## Matching a band gap within crystals of space group Cm that contain phosphorus

We search 13 crystals of space group Cm that contain phosphorus for a band gap of 2.87 eV within 0.10 eV, running PBE0@PBE in GPAW 26.7.0 for one candidate after another. Structure relaxation was done earlier, with PBEsol.

For all candidates, the mean atomic mass is known in advance:

```
candidate	mean atomic mass (u)
NaPTeH2O3	28.9
Sn2P2IBr	84.4
GaPN2O	28.9
Al6As5P	47.3
Al2GaAsP2	43.4
RbPTeH2O3	36.8
Ga5As3P2	63.5
KPTeH2O3	31.0
Ga3InP4	56.0
AlGa5P6	46.8
Al5InAs2P4	43.6
Ga4SbAs2P3	64.3
CsPTeH2O3	42.7
```

Previous results for crystals of space group Cm that contain phosphorus show mean atomic mass and band gap moving in opposite directions in most cases, with a higher mean atomic mass usually paired with a smaller band gap. This guides the selection. The search begins with Ga3InP4, whose band gap is 2.71 eV. The result is below the target. We move to a lower mean atomic mass and try Al6As5P (47.3 u), which gives 2.73 eV. The value falls short. AlGa5P6, with a lower mean atomic mass of 46.8 u, is tried next and gives 2.92 eV. It is the crystal that was looked for, found after three runs.